This search looks among 13 crystals of space group R3 for a band gap of 1.5 eV within 0.1 eV. Each candidate is calculated in turn with mBJ in VASP 6.6.1. As input, the calculations used structures previously relaxed with PBE. Each candidate comes with a known mean atomic mass, listed here.

```
candidate   mean atomic mass (u)
Sc2GaInSe6                 74.83
HfZnCdGeO6                 52.49
GaFe3O6                    33.33
Ga6SbAs4P                  72.56
ScAlGa2S6                  40.37
GaIn2BiSe6                 98.22
VAl3O6                     22.79
GaIn2BiS6                  70.07
GaIn2BiO6                  60.43
GaIn3O6                    51.02
Ag3SI                      96.51
LiTa2AgO6                  57.27
Li2WSnO6                   41.24
```

Guiding the choice is a rule from earlier results for crystals of space group R3: as mean atomic mass rises, band gap mostly falls. The first candidate is Li2WSnO6, with a band gap of 3.8 eV. Since the result is too high, Ag3SI is chosen next for its higher mean atomic mass of 96.51 u, and it gives 1.5 eV. This crystal is the one that was looked for, and the search ends here.